## Controlling the minimum direct gap of RbTl5BrCl5 (Pmmm) through the biaxial strain in the (001) plane

A search was made for the biaxial strain in the (001) plane at which the minimum direct gap of RbTl5BrCl5 (Pmmm) equals 2.614 eV to within 0.005 eV, using PBE as implemented in VASP. Calculations are available only at -2.4, -1.6, -0.8 and 0 %, so the search is confined to these settings.

A first run at -2.4 % produces 2.534 eV. With the first run placed at one end of the range of settings and its result too low, the remaining candidates all lay on one side, and the following run, at -0.8 %, gave 2.611 eV. This lies within the tolerance, and the search ended there.